**Tuning the density of NbCo6W (P-6m2) by biaxial strain in the (0001) plane**

Target: a density of 10.74 g/cm³ for NbCo6W (P-6m2), within 0.03 g/cm³. Calculations with MACE-MPA-0 in MACE search over biaxial strain in the (0001) plane. Only the settings -2.4, -1.2, 0, +1.2 and +2.4 % are available for runs.

Run one: 0 %, with 10.98 g/cm³. The value so far is too high. Since stretching a crystal usually lowers its density, the next run uses +1.2 %, which gives 10.81 g/cm³. The last step went the right way but not far enough. At +2.4 %, further on, the result is 10.65 g/cm³. Between the neighbouring settings +1.2 % and +2.4 % the result passes 10.74 g/cm³, yet neither result is within tolerance. Closest: +1.2 %, with 10.81 g/cm³. Interpolating linearly gives about +1.7 %.